OsO2 (rutile): locating a target mean nearest-neighbour distance as a function of biaxial strain in the (110) plane

This search addresses the biaxial strain in the (110) plane at which OsO2 (rutile) attains a mean nearest-neighbour distance of 1.9437 Å (tolerance 0.0020 Å), using VASP 6.6.1 at the PBE level. Only the settings -4.5, -3, -1.5 and 0 % were accessible to the calculations.

At -4.5 %, a value of 1.9238 Å is obtained. Because stretching a crystal usually moves its atoms apart and the current value was too low, -1.5 % was chosen for the next run, giving 1.9590 Å. Linear estimation based on the last two runs gives a setting of about -2.8 %. The run at -3 %, the closest available, results in 1.9429 Å. The result falls within the tolerance, and the search was terminated at this point.